The aim is to find, among 11 crystals of space group Cm, a crystal with a mean nearest-neighbour distance of 2.48 Å, to within 0.01 Å. Each candidate is calculated in turn with PET-MAD-S 1.6 in UPET. Each candidate's mean atomic mass is known in advance. The table gives it.

| candidate | mean atomic mass (u) |
|---|---|
| Ga6As3P2N | 60 |
| Si4Ge3Pb3 | 95 |
| AlCuAg2 | 77 |
| AlGa4InAs2P4 | 58 |
| Cd6SeS5 | 76 |
| SiSn7 | 107 |
| AlGa5SbP5 | 54 |
| AlIn3Sb2P2 | 85 |
| Al2GaIn2As5 | 73 |
| Ge4Sn4Te7Se | 109 |
| Al2In4As5N | 75 |

Guide for the choice: in earlier results for crystals of space group Cm, crystals with a higher mean atomic mass have mostly had a larger mean nearest-neighbour distance. The search begins with Si4Ge3Pb3, with a mean nearest-neighbour distance of 2.53 Å. That is too high, so I turn to a crystal with a lower mean atomic mass: AlIn3Sb2P2, at 85 u. It gives 2.54 Å. AlIn3Sb2P2 moved the result further from the target, so the mean atomic mass alone is not a reliable guide. Since the result lies above the target, we turn to a crystal with a lower mean atomic mass, namely AlCuAg2 at 77 u. It gives 2.61 Å. For AlCuAg2, the value went the wrong way, which shows that the mean atomic mass is only part of the picture. Since the value is too high, the search moves to a lower mean atomic mass and takes Ga6As3P2N (60 u), which yields 2.25 Å. A straight line through the last two results puts the target at a mean atomic mass of about 71 u. Of those left, Al2GaIn2As5 comes nearest (73 u), and it gives 2.49 Å. This crystal meets the target, which ends the search after five runs.